Which of 13 crystals of space group Aem2 has a density of 5.7 g/cm³, within 0.1 g/cm³? We calculate the density one candidate at a time with PET-MAD-S 1.6 in UPET 0.3.1. The table below lists the mean atomic mass of each candidate, which is already known.

```
candidate    mean atomic mass (u)
In2CdSe4                       94
ZnBeGeSnP4                     49
CdGeAs2                        84
MgZnCdHgTe4                   114
AlGaAg2S4                      55
ZnIn2Se4                       87
MgZnSnSe4                      75
ZnCu2GeSe4                     73
AlIn3AsP3                      67
CuAg2AsSe4                     84
ZnGa2S4                        48
La2BiSb3                      142
Hf3TaSiGe                     136
```

Earlier results for crystals of space group Aem2 show that those with a higher mean atomic mass mostly have a higher density, and this guides the choice.

The search begins with ZnCu2GeSe4. Its density is 5.5 g/cm³. To bring the value up, we take MgZnSnSe4, a crystal with a higher mean atomic mass of 75 u. The result is 4.6 g/cm³. MgZnSnSe4 does not follow the rule of thumb: its result moves away from the target. Other factors besides mean atomic mass play a part, and we keep searching. To bring the value up, we take ZnIn2Se4, a crystal with a higher mean atomic mass of 87 u. The result is 5.3 g/cm³. A linear estimate from the last two results suggests a mean atomic mass of roughly 94 u. The closest remaining candidate is In2CdSe4, with 94 u, whose calculation yielded 5.3 g/cm³. Too low. We therefore turn to MgZnCdHgTe4, whose mean atomic mass is higher at 114 u, and obtain 5.7 g/cm³. This is the crystal in question, and the search ends after five runs.